The question was at which biaxial strain in the (001) plane the density of BaSrTi2O6 (Fm-3m) comes to 5.92 g/cm³, within 0.02 g/cm³. I answered it by calculations with PET-OMAD-S in UPET. As it stands, we can compute results at -4.5, -3, -1.5 and 0 % and at no other settings.

The first run, at 0 %, gave 5.68 g/cm³.

With the result too low, I relied on the fact that stretching a crystal usually lowers its density. That points towards -3 %, which gave 5.91 g/cm³. As this is within the tolerance, no further runs were needed. The search took two runs in total.